We ask at which pressure the volume per atom of FeB3N4 (P-6m2) reaches 9.34 Å³, within 0.02 Å³, and answer with vdW-DF-cx calculations in SIESTA 5.4.2. We treat the settings as a discrete list: 0, 0.5, 1 and 1.5 GPa. A run at any value outside this list is not possible.

A first calculation at 0 GPa gives 9.66 Å³. The value so far is too high. Since pressure lowers the volume per atom, we move to 0.5 GPa, which gives 9.54 Å³.

The last two runs, joined by a straight line, put the target at about 1.33 GPa. We take 1.5 GPa as the nearest setting and find 9.35 Å³. With this value inside the tolerance, the search is complete after three runs.